# Searching crystals that contain titanium for a wanted band gap

In this exercise, the band gap of 17 crystals that contain titanium is calculated one at a time with LDA in FLEUR until one comes within 0.09 eV of 2.55 eV. Structures were not relaxed with the method used here but earlier, with HSE06.

Below, the known mean atomic mass of each candidate is listed:

<table>
<tr><th>candidate</th><th>mean atomic mass (u)</th></tr>
<tr><td>TiCu2HgS4 (I-42m)</td><td>62.97</td></tr>
<tr><td>CdTiO3 (I4/mcm)</td><td>41.65</td></tr>
<tr><td>SrTiO3 (cubic perovskite)</td><td>36.70</td></tr>
<tr><td>Ba4ZrHfTi2O12 (I4/mmm)</td><td>55.34</td></tr>
<tr><td>TiPtGe (half-Heusler)</td><td>105.19</td></tr>
<tr><td>TiZnO3 (R3c)</td><td>32.25</td></tr>
<tr><td>TiNiGe (half-Heusler)</td><td>59.73</td></tr>
<tr><td>ZrTiO4 (I-4m2)</td><td>33.85</td></tr>
<tr><td>Sr2TiSnO6 (Fm-3m)</td><td>43.78</td></tr>
<tr><td>PbTiO3 (P4mm)</td><td>60.61</td></tr>
<tr><td>CaTiO3 (I4/mcm)</td><td>27.19</td></tr>
<tr><td>TiZnO3 (I4/mcm)</td><td>32.25</td></tr>
<tr><td>TiGeO4 (I-4m2)</td><td>30.75</td></tr>
<tr><td>TiO2 (Pnma)</td><td>26.62</td></tr>
<tr><td>ZrTiO4 (Pmma)</td><td>33.85</td></tr>
<tr><td>TiZn2GeO6 (R3)</td><td>34.73</td></tr>
<tr><td>TiSnO4 (I-4m2)</td><td>38.43</td></tr>
</table>

Among crystals that contain titanium, earlier results show that a higher mean atomic mass mostly goes with a smaller band gap. We use this to choose the next candidate.

First, CaTiO3 is calculated, giving 2.26 eV. Since the result is too low, we pick a crystal with a lower mean atomic mass, namely TiO2 (26.62 u), and get 2.50 eV. That is within the tolerance, so this crystal is the answer, found after two runs.